The question for Ba2TaBiO6 (Pmm2) is which strain along [010] under uniaxial stress gives a minimum direct gap of 2.324 eV within 0.004 eV. Runs with PBEsol in VASP settle it. Runs are possible only at -3, -2, -1 and 0 %, so the answer is limited to these settings.

We start at −3 % and obtain 2.358 eV. Run one was made at the edge of the available settings. Its value was too high, which leaves settings on one side only. Setting −1 % comes next and gives 2.294 eV.

From the last two runs, a linear estimate gives −1.9 %. At −2 %, the closest available setting, the result is 2.326 eV. The target is reached at −2 %, where the value is 2.326 eV.